**Matching a target lattice parameter c in GaInSb2 (P-4m2) through the share of Sb replaced by P**

Here the goal is a lattice parameter c of 6.1853 Å for GaInSb2 (P-4m2), within 0.0300 Å, and the setting to vary is share of Sb replaced by P. All runs use PET-MAD-S 1.6 in UPET. Runs were only possible at 0, 25, 50, 75 and 100 %, so the answer is limited to those points.

I began at 0 % and got 6.3779 Å. With the first run at the end of the range already too high, the search could only move one way. Running 25 % gave 6.2044 Å. That matches 6.1853 Å within tolerance, so the search is done.